At what pressure does Li2HfF6 (P-31m) have a volume per atom of 10.15 Å³, within 0.06 Å³? HSE06 runs in VASP 6.6.1 are used to find out. At 0, 3, 6 and 9 GPa a run is possible, and at no other setting.

Starting at 0 GPa yields 11.00 Å³. Current value: too high. It is known that pressure lowers the volume per atom. Accordingly, 3 GPa comes next and gives 10.54 Å³. By a linear estimate, the target lies near 5.5 GPa. The next run uses the nearest setting, 6 GPa, and returns 10.17 Å³. Close enough to 10.15 Å³. The search stops after three runs.